The task is to pick from 12 crystals that contain gallium one whose band gap is 0.41 eV, to within 0.05 eV. I run MS2 calculations in VASP 6.6.1 for one candidate after another. I did not relax the structures again, as this had been done beforehand with LDA. I use the known mean atomic mass of the candidates, given in the following table.

| candidate | mean atomic mass (u) |
|---|---|
| AlGa5Sb6 (Pm) | 92.2 |
| AlGa3In2Sb6 (Pm) | 99.7 |
| GaInNi4 (P-6m2) | 69.9 |
| Ga3In2Sb2As3 (R3m) | 90.7 |
| GaInAsP (R3m) | 72.6 |
| GaInP2 (P3m1) | 61.6 |
| AlGa4InSb6 (Pm) | 95.9 |
| GaInAs2 (P3m1) | 83.6 |
| Ga3In2As3P2 (R3m) | 72.6 |
| GaInPt4 (P-6m2) | 160.8 |
| Sc2GaInO6 (P-3m1) | 37.0 |
| Ga2HgAs2 (Cmmm) | 98.0 |

Among crystals that contain gallium, a higher mean atomic mass has mostly gone with a smaller band gap in earlier results, and this guides my choice.

1. For AlGa3In2Sb6, my first candidate, I obtain 0.34 eV.
2. Since that falls short, I pick Ga2HgAs2, with the lower mean atomic mass of 98.0 u. Its result is 0.00 eV.
3. With Ga2HgAs2 I went further from the target, contrary to the rule of thumb. The mean atomic mass alone does not decide the matter, and I go on. Since that falls short, I pick GaInAs2, with the lower mean atomic mass of 83.6 u. Its result is 0.17 eV.
4. A straight line through the last two results puts the target at a mean atomic mass of about 63.3 u. Of the crystals left, GaInP2 comes nearest (61.6 u), and it gives 1.32 eV.
5. The value is too high, so the next candidate is GaInAsP, with a higher mean atomic mass of 72.6 u. It yields 0.39 eV.

With this I have found the crystal for the target of 0.41 eV after five runs.